Determination of the biaxial strain in the (11-20) plane that sets the volume per atom of HfTaV4 (R-3m)

Target: a volume per atom of 15.57 Å³ for HfTaV4 (R-3m), within 0.03 Å³. Variable: biaxial strain in the (11-20) plane. Method: PBE in SIESTA. For this search, runs are limited to -4.5, -3, -1.5 and 0 %.

At -1.5 %, the first calculation yields 15.74 Å³. -3 % is chosen next because the value so far is too high and stretching a crystal usually gives it more volume. It gives 15.57 Å³. With this result inside the tolerance of the target, the search is complete.